At which biaxial strain in the (001) plane does the volume per atom of Al2Au (antifluorite) reach 18.32 Å³, within 0.02 Å³? We answer this with PBEsol calculations in the unnamed plane-wave code. The choice is limited to -1, 0, +1 and +2 %. A run at a setting in between is not possible.

We begin with 0 % and obtain 18.03 Å³.

From physics we know that stretching a crystal usually gives it more volume. The current value is too low, so we move to +2 %. The result is 18.31 Å³. This is close enough to 18.32 Å³. The search ends after two runs.